The task is to find, among 13 films with (10-10) faces, a crystal with an ionisation energy of 5.237 eV within 0.040 eV. We calculate one candidate after another with LDA, using VASP.

Each candidate's band gap is known from earlier calculations. The values are as follows.

| candidate | crystal structure | film | band gap (eV) |
|---|---|---|---|
| Ga3SbAs2(10-10) | – | 10 Å, Sb at the surface | 0.154 |
| AlP(10-10) | wurtzite | 6.6 Å | 1.716 |
| CdO(10-10) | wurtzite | 9.3 Å | 0.306 |
| MgS(10-10) | P6_3mc | 3.4 Å | 3.432 |
| Al5InSb6(10-10) | P31m | 6.5 Å | 0.510 |
| CdSe(10-10) | – | 11 Å, Se at the surface | 1.073 |
| Cd3TeSe2(10-10) | – | 11 Å, Te at the surface | 0.684 |
| ZnS(10-10) | P6_3mc | 7.5 Å | 0.961 |
| MgSn2Br6(10-10) | P-31m | 18.2 Å | 1.778 |
| Cd3Se2S(10-10) | – | 11 Å, S at the surface | 1.180 |
| AlAs(10-10) | wurtzite | 13.8 Å | 1.385 |
| GeSn(10-10) | wurtzite | 3.7 Å, H-capped | 1.275 |
| InSb(10-10) | wurtzite | 3.9 Å | 1.107 |

For films with (10-10) faces, earlier results link a larger band gap to a higher ionisation energy in most cases, and this guides the choice.

We begin the search with MgS(10-10). Its ionisation energy comes out as 6.340 eV. Because the result is too high, we move to a smaller band gap and choose MgSn2Br6(10-10) (1.778 eV). Its result is 5.952 eV. This is above the target, so we pick a crystal with a smaller band gap next: Cd3TeSe2(10-10), with a band gap of 0.684 eV. It gives 5.190 eV. From a linear estimate based on the last two results, we expect the target near a band gap of 0.751 eV. The nearest remaining candidate is ZnS(10-10), at 0.961 eV, which yields 5.247 eV. This matches 5.237 eV within the tolerance, so the search ends here after four runs.